Our goal: tune the strain along [11-20] under uniaxial stress until the density of AlIn2Sb3 (P3m1) comes to 5.157 g/cm³, to within 0.005 g/cm³. Each run is a PET-MAD-S 1.6 calculation done in UPET. The list of possible settings is short: -2, -1, 0, +1 and +2 %. Nothing outside that list can be run.

First we try 0 %. The result is 5.204 g/cm³. The value so far is too high. We know that stretching a crystal usually lowers its density, so the next setting should be on the side this points to. That is +2 %, and it gives 5.159 g/cm³. Close enough, so no further runs are needed.